### Search among crystals of space group Cm for a target band gap

Among 16 crystals of space group Cm, a crystal with a band gap of 0.8 eV, within 0.1 eV, is sought. Each band gap comes from a PBEsol+D3(BJ) calculation in SIESTA 5.4.2, done one candidate after another.

For the candidates, earlier calculations provide the formation energy listed here.

```
candidate	formation energy (eV/atom)
AlGa6Sb2As5	-0.21
AlIn4Sb2As3	-0.11
Cd4TeSeS2	-0.49
AlGaInN3	-0.87
LuAlGa2O6	-2.71
In2SeS	-0.54
Zn6Cd2SeS7	-0.74
Cd4Te2SeS	-0.37
In5Sb2As3	-0.08
Al3In2Sb2As3	-0.16
Al3GaIn2N6	-1.01
In7As3P4	-0.13
AlGa3In2N6	-0.73
Cd4Te3Se	-0.27
ZnHgS2	-0.57
GaInH6N2F6	-1.69
```

In earlier results for crystals of space group Cm, crystals with a higher formation energy mostly show a smaller band gap, and the candidates are chosen accordingly. AlGaInN3 is the first candidate. Its band gap is 1.4 eV. Since the result is too high, In2SeS is chosen for its higher formation energy (-0.54 eV/atom). It gives 0.5 eV. The last two results, joined by a straight line, suggest a formation energy near -0.65 eV/atom. Next is AlGa3In2N6 (-0.73 eV/atom), the closest remaining, with 1.1 eV. From a linear estimate through the last two results, the target lies near a formation energy of -0.64 eV/atom. The closest remaining candidate is ZnHgS2, at -0.57 eV/atom, giving 0.7 eV. This is within the tolerance of the target, so this crystal is the one sought.